## Adjustment of pressure to reach a specified band gap for BP (wurtzite)

The pressure required for the band gap of BP (wurtzite) to reach 0.793 eV, within a tolerance of 0.008 eV, is located by a series of PBEsol runs in ABINIT. No settings other than 0, 1.5, 3 and 6 GPa were available for the calculations.

At 0 GPa, a value of 0.839 eV is obtained. The value from the first run at an extreme setting was found to be too high, which left settings on one side only. 1.5 GPa was taken next and gave 0.797 eV. This result is within the tolerance, so the search was concluded.